I looked for the biaxial strain in the (010) plane at which the density of FeCo2NiB4 (Pm) hits 7.30 g/cm³ (tolerance 0.01 g/cm³), using PET-OMat-S in UPET 0.3.1. Runs are only available at -2, -1, 0, +1 and +2 %.

Starting at +1 %: 7.24 g/cm³. The value is too low, and since stretching a crystal usually lowers its density, the next run uses -1 %. It gives 7.37 g/cm³.

A straight line through the last two runs reaches the target at about +0.1 %. The nearest available setting is 0 %, which gives 7.30 g/cm³. That is close enough, so the search stops after three runs.